Screening crystals that contain gallium for a chosen bulk modulus

Goal: among 13 crystals that contain gallium, find one whose bulk modulus is 168.66 GPa within 4.00 GPa. Calculations use SevenNet-0 in SevenNet, one crystal at a time.

Earlier calculations provide the following values of formation energy for the candidates.

\begin{tabular}{lrr}
\hline
candidate & structure & formation energy (eV/atom) \\
\hline
YSc2Ga2N5 & Immm & -1.123 \\
GaPt2Sb & Pmn2\_1 & -0.554 \\
Lu2AlGaO6 & C2/m & -2.972 \\
ZnCrGaFe & P4mm & -0.001 \\
Ga5InSb6 & R3 & -0.131 \\
MgScGaO4 & R3m & -2.729 \\
Ga2Cu2Se3S & I4/mmm & -0.214 \\
Mg2Al3GaO8 & R-3m & -2.801 \\
Ga3CoCu & P3m1 & -0.220 \\
Zr3Ga & Cu3Au type & -0.320 \\
Sc2GaInO6 & R3 & -2.619 \\
LiGa2Co & Heusler & -0.313 \\
AlGa2SbP2 & P3m1 & -0.338 \\
\hline
\end{tabular}

In crystals that contain gallium, a lower bulk modulus mostly goes with a higher formation energy, according to earlier results. This guides the search.

1. The first candidate is LiGa2Co. Its bulk modulus comes out as 105.30 GPa.
2. Below target. Sc2GaInO6 has a lower formation energy, -2.619 eV/atom, and gives 168.85 GPa.

The result meets the target of 168.66 GPa, so this is our crystal.